Calculations with LDA in CP2K were used to find, among 15 crystals of four elements, one whose bulk modulus is 76 GPa, within 1 GPa. One candidate was calculated at a time. From earlier calculations, the following values of volume per atom are available for the candidates:

```
candidate,volume per atom (Å³)
AlGa2SbAs2 (Imm2),24.1
MgZn2Cd3Te6 (P31m),31.3
Al3Ga3SbAs5 (P3m1),23.2
Bi2Sb4Te3Se6 (C2/m),27.9
GaInGe2Te6 (P312),29.5
Al2InSb2As (Cm),27.8
AlGaIn2Sb4 (Pmm2),30.8
AlGaIn2N4 (P-42m),12.8
ZnAl2SiAs4 (I-42m),21.6
AlGaSbAs (Pmm2),25.1
SnSb2Te2Se2 (R3m),28.2
Al2GaIn3P6 (P3m1),22.4
ZnCdTeSe (P3m1),27.4
AlGa2SbP2 (Imm2),22.3
Ca6SnBiN2 (Fm-3m),22.1
```

The candidates were chosen with the help of earlier results for crystals of four elements, in which a larger volume per atom mostly goes together with a lower bulk modulus. For Al3Ga3SbAs5, the first candidate, the bulk modulus came out as 69 GPa. Too low a result was obtained, and the next candidate, Ca6SnBiN2, was picked for its smaller volume per atom of 22.1 Å³. Its result is 61 GPa. The result for Ca6SnBiN2 moved away from the target, against the rule of thumb, so the volume per atom is not all that counts. The search was continued. To bring the result up, ZnAl2SiAs4 was taken next, as its volume per atom of 21.6 Å³ is smaller. It gave 77 GPa. This agrees with the target of 76 GPa within the tolerance, and the search was concluded with this crystal. In total, three runs were made.